The task is to find, among 13 crystals that contain boron, a crystal with a minimum optical phonon frequency of 138.96 cm⁻¹, within 4.00 cm⁻¹. We calculate the minimum optical phonon frequency for one candidate after another, with PBEsol in the unnamed plane-wave code. For reference, we list the volume per atom of each candidate. These values come from earlier calculations.

```
candidate,structure,volume per atom (Å³)
CaPdBN,P4/nmm,13.2
WMoSiB,P3m1,12.8
Sr2MgB2O6,C2/m,11.2
Ga3BAs3N,Cm,17.4
AlAg2BS4,I-4,18.1
B3BiO6,C2,11.7
InBP2,P3m1,17.7
AlGaBN3,P3m1,9.3
BaScBO3F2,P-62c,12.7
Ga3B2P5,R3m,16.5
InBAs2,R3m,20.4
Ga7BN8,Pm,10.5
SrB6,Pm-3m,10.4
```

Among crystals that contain boron, a larger volume per atom has mostly gone together with a lower minimum optical phonon frequency in earlier results. This helps us decide which candidate to try next.

For B3BiO6, the first crystal we calculate, the minimum optical phonon frequency is 122.49 cm⁻¹. That lies below the target, so we look for a smaller volume per atom. The choice is SrB6, whose volume per atom is 10.4 Å³, and the result is 158.52 cm⁻¹. The last two results give a linear estimate. The target should lie at a volume per atom of about 11.1 Å³. Among those left, Sr2MgB2O6 is closest at 11.2 Å³. It yields 104.75 cm⁻¹. From a linear estimate based on the last two runs, the target should lie at a volume per atom near 10.7 Å³. The closest candidate left is Ga7BN8, with 10.5 Å³. Its result is 140.78 cm⁻¹. With this, the target of 138.96 cm⁻¹ is met, and the search among the crystals ends.